There are 8 crystals of space group P3m1 to choose from. We want one with a longitudinal speed of sound of 7.3 km/s, give or take 0.2 km/s. Each candidate is calculated in turn with PET-OMat-S in UPET 0.3.1.

For each candidate, the volume per atom comes from earlier calculations. They are listed here.

```
candidate   volume per atom (Å³)
CrWPN                      11.36
Mg3Cu3SeS5                 20.93
Hf3Nb3CN5                  11.48
NbSi3C4                    11.47
NiCuPt                     13.00
ZrHfRuN3                   11.07
Al2NiRh                    13.85
VMoC2                       9.88
```

The choice follows a trend seen in earlier results for crystals of space group P3m1. In these crystals, the longitudinal speed of sound mostly falls as the volume per atom rises. A larger volume per atom usually means a lower longitudinal speed of sound.

For Mg3Cu3SeS5, the first candidate, the longitudinal speed of sound is 4.9 km/s.

The result is below the target. We turn to a crystal with a smaller volume per atom: Al2NiRh, at 13.85 Å³. Its result is 5.9 km/s.

To bring the value up, we need a smaller volume per atom. ZrHfRuN3 has 11.07 Å³ and gives 6.5 km/s.

Too low. VMoC2 has a smaller volume per atom, namely 9.88 Å³, so it comes next. It gives 8.9 km/s.

So the search comes up empty. The wanted volume per atom should sit between 9.88 Å³ and 11.07 Å³. That follows from the results so far and from the rule that guided the search. But none of the remaining candidates lies in that range. The closest was ZrHfRuN3, with 6.5 km/s.